Search among crystals that contain carbon for a given formation energy

Sought: which of 11 crystals that contain carbon has a formation energy of 0.6845 eV/atom, within 0.0700 eV/atom. The formation energy is calculated with PBE+D3(BJ) in CP2K, one candidate at a time.

Values of volume per atom from earlier calculations are given for each candidate in the table below.

\begin{tabular}{lr}
\hline
candidate & volume per atom (Å³) \\
\hline
SiGe5SnC5 (Pm) & 14.15 \\
GeSnPbC (R3m) & 24.34 \\
Ge5Sn2C5 (Pm) & 16.29 \\
P2C (Pa-3) & 11.63 \\
Si4GeC3 (Amm2) & 12.46 \\
GeSn3C2 (P3m1) & 20.12 \\
Si3GeC2 (P3m1) & 12.77 \\
GeSn4C3 (P-4m2) & 19.05 \\
SnC (P6\_3/mmc) & 22.49 \\
LiAlH2CO5 (Imma) & 9.18 \\
SiC (zinc blende) & 10.25 \\
\hline
\end{tabular}

Earlier results for crystals that contain carbon show that those with a larger volume per atom mostly have a higher formation energy. This was used to guide the choice.

For GeSnPbC, taken first, the formation energy is 0.8261 eV/atom. The value lies above the target. A smaller volume per atom is therefore sought, and SnC, at 22.49 Å³, gives 1.4444 eV/atom. For SnC, the result went the wrong way, contrary to expectation from the volume per atom. Other factors evidently play a part. The search is continued. To bring the result down, GeSn4C3 is calculated next, with a smaller volume per atom of 19.05 Å³. It gives 0.8353 eV/atom. Too high. Next comes Ge5Sn2C5, whose volume per atom is smaller (16.29 Å³). Result: 0.6967 eV/atom. This crystal matches the target, so the search is stopped. Total: four runs.